Search over share of Hf replaced by Sn for a target lattice parameter a in HfSeS (single layer)

The task for HfSeS (single layer) is to find the share of Hf replaced by Sn that brings its lattice parameter a to 3.716 Å, within 0.003 Å, using PBEsol calculations in GPAW. Only 0, 25, 50, 75 and 100 % are available as settings for the runs.

The search starts at 50 %, which gives 3.667 Å. This falls short of the target, but a single result does not fix the direction, so the second calculation is placed at 25 %. It comes out at 3.666 Å. That step went the wrong way, so the next run is on the other side, at 75 %. It gives 3.714 Å. That is within tolerance, so the search stops here.